Our target is a volume per atom of 19.56 Å³ for LaCeCo2Si2 (P4mm), with a tolerance of 0.02 Å³. The quantity to vary is the biaxial strain in the (001) plane. Calculations are done with PET-OMat-S in UPET. Runs are possible only at the settings -1, -0.5, 0, +0.5 and +1 %.

The first run is at 0 %. It gives 19.37 Å³. We have a value that is too low. It is known that stretching a crystal usually gives it more volume. That points the search toward +1 %. With +1 % we obtain 19.56 Å³. That is close enough to 19.56 Å³. No further run is needed.